Screening crystals of space group I-4 by transverse speed of sound

The question is which of 11 crystals of space group I-4 has a transverse speed of sound of 1.51 km/s, within 0.06 km/s. The transverse speed of sound is calculated for one candidate at a time with MACE-MPA-0+D3(BJ) in MACE. The mean nearest-neighbour distance of each candidate is known from earlier calculations and is listed below.

\begin{tabular}{lr}
\hline
candidate & mean nearest-neighbour distance (Å) \\
\hline
LiGa2AgSe4 & 2.46 \\
CdCu2GeTe4 & 2.60 \\
GaInCdSe4 & 2.50 \\
MgCu2GeTe4 & 2.59 \\
CsLaAu4O8 & 2.12 \\
In4As2PN & 2.35 \\
SnCO4 & 1.50 \\
MgCdGe2P4 & 2.38 \\
ZrHfGe2O8 & 1.85 \\
Al4AsP3O16 & 1.61 \\
SnSiO4 & 1.69 \\
\hline
\end{tabular}

The choice is guided by earlier results for crystals of space group I-4. In these, crystals with a larger mean nearest-neighbour distance mostly have a lower transverse speed of sound.

The calculation for LiGa2AgSe4, the first candidate, gives 1.75 km/s. The result is above the target. I turn to a crystal with a larger mean nearest-neighbour distance, CdCu2GeTe4 (2.60 Å), which gives 1.52 km/s. That matches the target of 1.51 km/s, and the search stops after two runs.